### Biaxial strain in the (0001) plane needed for a chosen Fermi velocity in ZrTiN2 (R-3m)

Which biaxial strain in the (0001) plane brings the Fermi velocity of ZrTiN2 (R-3m) to 6.92 ×10⁵ m/s? We accept results within 0.02 ×10⁵ m/s. Each run is done with VASP at the PBEsol level. Runs can be done at -1.6, -0.8, 0, +0.8 and +1.6 % and nowhere else. Any answer has to come from one of these settings.

The first run, at 0 %, gives 6.88 ×10⁵ m/s. The result lies below the target. A second run at +1.6 % should show the direction. It gives 6.59 ×10⁵ m/s.

Wrong direction. A run at -0.8 %, on the other side, gives 6.99 ×10⁵ m/s. The search ends without a match. The target, 6.92 ×10⁵ m/s, falls between the results for the neighbouring settings -0.8 % and 0 %. Both miss it by more than the tolerance. 0 % comes closest, at 6.88 ×10⁵ m/s. Interpolating linearly gives about -0.29 %.